This section seeks the strain along [11-20] under uniaxial stress that brings the transverse strain of MgTl3 (P6_3/mmc) to 1.4 %, within 0.1 %. The calculations are done with LDA in VASP. Only the settings -3, -1.5, +1.5 and +3 % were available for the runs.

With +1.5 % as the first setting, the result is -0.8 %.

It is known that a crystal that is stretched in one direction usually shrinks across it. With the present value too low, the next run therefore uses -3 %, which yields 1.4 %. Since this result is close enough to the target of 1.4 %, the search ends.